Calculations with PBEsol, performed in VASP 6.6.1, were used to establish at which pressure the density of SiGeSn2O8 (Cmmm) came to 6.440 g/cm³ within a tolerance of 0.010 g/cm³. Only the settings 0, 2, 4 and 8 GPa were accessible to the calculations.

Starting at 4 GPa, the calculation gave a value of 6.334 g/cm³.

The current value was too low, and because pressure raises the density, the search turned to the side this implied. At 8 GPa the result was 6.435 g/cm³. The value was within the tolerance, so the search concluded after two runs.